## Finding the share of Sb replaced by As that gives InSb (zinc blende) the wanted maximum zone-centre vibration frequency

We want to find the share of Sb replaced by As that brings the maximum zone-centre vibration frequency of InSb (zinc blende) to 199 cm⁻¹, within 2 cm⁻¹. The maximum zone-centre vibration frequency is calculated with PET-OMAD-S, using UPET. Only the settings 0, 25, 50, 75 and 100 % can be used for the calculations.

A first run at 100 % gives 209 cm⁻¹. The starting setting sat at the edge of what is available, and the value it produced is too high. That leaves only settings on one side. Running 50 % next gives 199 cm⁻¹. This is within the tolerance, so the search ends here after two runs.